The search seeks, among 12 films with (11-20) faces, one with an electron affinity of 3.26 eV to within 0.10 eV, calculating each candidate in turn with PBE+D3(BJ) in SIESTA.

The band gap of each candidate, known from earlier calculations, is listed below.

```
candidate,crystal structure,film,band gap (eV)
KCaCO3F(11-20),P-6m2,12.7 Å,4.354
AlGaSbAs(11-20),P3m1,4.2 Å,1.646
In2AsP(11-20),R3m,8.6 Å,1.135
Zn2Cd2TeS3(11-20),–,"8 Å, Te at the surface",2.375
HgCdTe2(11-20),R3m,4.6 Å,1.875
CdHgS2(11-20),P3m1,8.4 Å,1.594
Ba2SO(11-20),R-3m,8.3 Å,2.567
ZnCdTe2(11-20),R3m,9.0 Å,1.779
GaInSb2(11-20),P3m1,6.7 Å,0.612
Ag2BrCl(11-20),R-3m,7.9 Å,1.290
Li3As(11-20),P6/mmm,6.8 Å,0.546
CsRbH2(11-20),R-3m,6.6 Å,1.850
```

In earlier results for films with (11-20) faces, those with a larger band gap mostly showed a smaller electron affinity. Candidates are chosen with this in mind.

For Ba2SO(11-20), the first candidate, the electron affinity comes out as 0.52 eV.

Too low, so the search turns to a smaller band gap, choosing Li3As(11-20) (0.546 eV), which gives 3.20 eV.

This crystal meets the criterion, and the search concludes after two runs.